The question here is at which biaxial strain in the (0001) plane the maximum zone-centre phonon frequency without LO shift of CdS (wurtzite) reaches 272.0 cm⁻¹, to within 0.5 cm⁻¹. We answer it with PBE calculations in VASP 6.6.1. The calculations can only be run at the following settings: 0, +1, +2 and +3 %.

A first run at 0 % returns 281.1 cm⁻¹. We started at the edge of the range of settings. That result was too high, which left only the settings on one side as candidates. Of these, +1 % came next, with a result of 278.1 cm⁻¹. The last two runs define a straight line, and it meets the target at about +3.0 %. Since +3 % is the nearest setting we can use, we run there and find 272.0 cm⁻¹. That is close enough to the target of 272.0 cm⁻¹, and no further runs were needed. In total the search took three runs.